### Which pressure gives Hf3TiS8 (I-42m) the wanted mean nearest-neighbour distance

I want to know at which pressure the mean nearest-neighbour distance of Hf3TiS8 (I-42m) reaches 2.392 Å, within 0.002 Å. I answer this with PBEsol calculations in GPAW. The available runs cover 0, 3, 6 and 9 GPa and nothing in between.

My first calculation is at 3 GPa. It gives 2.411 Å. With the value too high, I used what is known from physics: pressure usually brings the atoms closer together. That pointed me to 6 GPa, and the run gave 2.400 Å. The linear estimate from the last two points is 8.2 GPa. I take 9 GPa as the nearest available setting. It gives 2.391 Å. This lies close enough to the target of 2.392 Å, and I stopped after three runs.